We look for the share of S replaced by Te at which the density of Cd4SeS3 (Cm) reaches 5.85 g/cm³ within 0.04 g/cm³, and answer this with Stillinger-Weber calculations in LAMMPS. Calculations are possible at 0, 33.3, 66.7 and 100 % and at no intermediate or further settings.

Our first run uses 66.7 % and returns 5.66 g/cm³. The value is too low. With only one run we cannot tell the direction, so we try 0 % as well and obtain 5.08 g/cm³. From a linear estimate through the last two runs, the target lies at about 89 %. The closest setting we can use is 100 %, which gives 5.85 g/cm³. The value falls within the tolerance, and the search concludes here.